Our task is to find the biaxial strain in the (11-20) plane at which Ga2In5As3P4 (R3m) has a mean nearest-neighbour distance of 2.5662 Å, within 0.0020 Å. We shall do this by running PBE calculations in CP2K 2026.2. You cannot pick any setting you like, though. A run can be carried out at 0, +1, +2 and +3 % only.

The first run, at +2 %, gives 2.5762 Å.

At the moment the value is too high. It helps to recall that stretching a crystal usually moves its atoms apart. Following this, we choose +1 %, and the result is 2.5651 Å.

The result is close enough to the target value of 2.5662 Å, so no further runs are needed.

If we interpolate between runs, the value would be exactly 2.5662 Å at roughly +1.10 %.